Notes on pressure and the target volume per atom of AgSiB (P6_3/mmc)

Target: a volume per atom of 14.13 Å³ for AgSiB (P6_3/mmc), within 0.06 Å³. To get there, the pressure is changed and each run is calculated in CP2K with PBE. Calculations are limited to 0, 2.5, 5, 7.5 and 10 GPa.

Starting at 0 GPa, the calculation gives 14.48 Å³. Pressure lowers the volume per atom. With the value too high, that points to 2.5 GPa as the next setting. Result: 14.09 Å³. This meets the target of 14.13 Å³. Search ends.